The target is a longitudinal speed of sound of 7.58 km/s, within 0.10 km/s. The candidates are 11 crystals of space group C2/m that contain oxygen. One candidate at a time is calculated with PBE in VASP.

The table gives the known mean atomic mass for every candidate.

\begin{tabular}{lr}
\hline
candidate & mean atomic mass (u) \\
\hline
AlInCu2O4 & 41.6 \\
Hf2In2O7 & 63.5 \\
Mg3Zn2O5 & 28.4 \\
Mg4ZnO5 & 24.3 \\
NaZr2BiO6 & 51.0 \\
Ba2TaBiO6 & 76.1 \\
Mg4SiSnO8 & 26.6 \\
Na2LiRh3O6 & 38.1 \\
NaNiO2 & 28.4 \\
Na2LiCo3O6 & 27.1 \\
Zr3GeO8 & 39.5 \\
\hline
\end{tabular}

This search draws on earlier results for crystals of space group C2/m that contain oxygen. In those, the longitudinal speed of sound was mostly lower when the mean atomic mass was higher. The next candidate is chosen accordingly.

The first candidate is Mg4ZnO5. Its longitudinal speed of sound comes out as 8.41 km/s. The value is too high. The search moves to a higher mean atomic mass. For Na2LiRh3O6, with 38.1 u, the result is 5.81 km/s. The target is higher. Hence Mg4SiSnO8 is tried, whose mean atomic mass is lower at 26.6 u. Its value is 7.78 km/s. This is above the target. The next candidate should have a higher mean atomic mass. The choice is Mg3Zn2O5 (28.4 u), which gives 7.59 km/s. With this result the search is complete after four runs. This crystal is the answer.